A target band gap among crystals that contain silicon

We have 13 crystals that contain silicon. We want one with a band gap of 5.80 eV, give or take 0.20 eV. Each candidate is calculated in turn with PBE+D3 in Quantum ESPRESSO. The geometries come from an earlier relaxation with PBE. For each candidate, the mean atomic mass is already known:

| candidate | structure | mean atomic mass (u) |
|---|---|---|
| Mg2Si | antifluorite | 25.56 |
| Si4SnC5 | P3m1 | 29.11 |
| LaSi2 | I4_1/amd | 65.03 |
| Si5SnC6 | P3m1 | 27.60 |
| Si3GeSnC3 | P3m1 | 38.95 |
| BaNaLi4Si2 | Pmm2 | 30.53 |
| Si2GeO6 | C222 | 24.98 |
| MgSiAs2 | Pna2_1 | 50.56 |
| SiO2 | I4_1/amd | 20.03 |
| SrZnAlSi2 | P3m1 | 47.23 |
| SiC | wurtzite | 20.05 |
| SiO2 | P3_221 | 20.03 |
| SiC | P3m1 | 20.05 |

We know something from earlier results. In crystals that contain silicon, the band gap is mostly smaller when the mean atomic mass is higher. The search uses this.

Starting with Si3GeSnC3, we obtain 0.00 eV. The result is too low. SiO2 (I4_1/amd) has a lower mean atomic mass, namely 20.03 u. It comes out at 5.83 eV. With 5.83 eV, SiO2 (I4_1/amd) reaches the target of 5.80 eV. The search ends after two runs.